Adjusting biaxial strain in the (001) plane in Sc3InN (Pm-3m) until the volume per atom matches the target

I want to find the biaxial strain in the (001) plane at which the volume per atom of Sc3InN (Pm-3m) reaches 17.062 Å³, within 0.060 Å³, using PBE calculations in CP2K 2026.2. For this, I am restricted to runs at -4.5, -3, -1.5 and 0 %.

I started at −1.5 % and got 17.448 Å³. The current value is too high, and stretching a crystal usually gives it more volume. That points me to −4.5 %, which came out at 16.678 Å³. By a straight line through the last two results, the target lies at about −3.0 %. I ran the nearest setting, −3 %, and got 17.060 Å³. This one is within tolerance: 17.060 Å³ at −3 %, after three runs.